We search for the biaxial strain in the (11-20) plane that gives CdSnO3 (R32) a band gap of 0.386 eV within 0.008 eV. The band gap is calculated with PBEsol in VASP. The crystal structures had been relaxed beforehand with a different method, PBE. Only the settings -3, -1.5, 0, +1.5 and +3 % are available for calculation.

Run 1 is at 0 % and gives 0.336 eV. This value is too low. One run does not show which way to move, so a second run is made at +1.5 %. It gives 0.270 eV. The last two runs, joined by a straight line, point to about -1.1 %. The closest available setting, -1.5 %, gives 0.384 eV. This result matches the target of 0.386 eV within the tolerance. The search ends here, after three runs.